### Selecting from crystals of four elements on the basis of formation energy

Which of 13 crystals of four elements has a formation energy of −1.1313 eV/atom, within 0.1000 eV/atom? The formation energy is calculated with MACE-MPA-0 in MACE for one candidate at a time.

For each candidate, earlier calculations give the mean nearest-neighbour distance shown in the table.

| candidate | mean nearest-neighbour distance (Å) |
|---|---|
| Zn2Fe6SeC (P4/mmm) | 2.133 |
| YGe3H3O6 (R3m) | 1.423 |
| Al2GaBN4 (P3m1) | 1.777 |
| La2ScAl3O9 (P-3m1) | 2.025 |
| PdPtIr2Si4 (Pm) | 2.421 |
| NaHf2BiO6 (P4mm) | 2.116 |
| SrTiGa2O6 (P4/mmm) | 2.053 |
| Cu4SiGeO8 (I-4) | 1.782 |
| Rb3KSeS4 (R3m) | 2.802 |
| Hf4ZnAl6Ag (C2/m) | 2.759 |
| Fe4CoNi2Cu (P4/mmm) | 2.512 |
| HfTiTaN3 (P-3m1) | 2.183 |
| Y6TaNbO14 (C2/m) | 2.112 |

Since earlier results for crystals of four elements show a larger mean nearest-neighbour distance mostly going with a higher formation energy, the candidates are chosen accordingly. Calculated first, SrTiGa2O6 gives −2.0221 eV/atom. Too low a result calls for a larger mean nearest-neighbour distance, and PdPtIr2Si4, with 2.421 Å, gives −0.6773 eV/atom. Linear estimation from the last two results suggests a mean nearest-neighbour distance of about 2.297 Å. Nearest among those left is HfTiTaN3, with 2.183 Å, which gives −1.5209 eV/atom. The search ends here without a suitable crystal. Its guiding rule, applied to the results obtained so far, points to a mean nearest-neighbour distance between 2.183 Å and 2.421 Å, yet no remaining candidate lies in this interval. Closest was HfTiTaN3, with −1.5209 eV/atom.